**A wanted density for Si2GeN4 (Pm) by adjusting the biaxial strain in the (100) plane**

The aim is the biaxial strain in the (100) plane at which Si2GeN4 (Pm) has a density of 3.669 g/cm³, to within 0.007 g/cm³. Calculations use GFN1-xTB in tblite 0.8.0. The available settings are -1.2, 0, +1.2 and +2.4 %. No other setting can be run.

First, 0 %: the run gives 3.717 g/cm³. It is known that stretching a crystal usually lowers its density. Because the current value is too high, the next run used +2.4 % and obtained 3.619 g/cm³. The last two runs, joined by a straight line, point to about +1.2 %. At +1.2 %, the nearest available setting, the result is 3.667 g/cm³. This is within the tolerance. The search is complete after three runs.

Each run mentioned above appears in the table below, listed in the order it was made.

```
strain (%)  density (g/cm³)
0                     3.717
2.4                   3.619
1.2                   3.667
```